For Mg3Ti2O7 (Cmc2_1), the biaxial strain in the (001) plane giving a density of 3.838 g/cm³ within 0.009 g/cm³ is located with rigid-ion Morse calculations in LAMMPS 22 Jul 2025. Calculations are available only at -1.2, 0, +1.2 and +2.4 %.

The calculation at 0 % comes first and gives 3.781 g/cm³. The result is too low. It is known that stretching a crystal usually lowers its density, which points to -1.2 %. The run at -1.2 % gives 3.842 g/cm³. The target of 3.838 g/cm³ is thus met within tolerance, after two runs. Exactly 3.838 g/cm³ corresponds, by interpolation between runs, to about -1.12 %.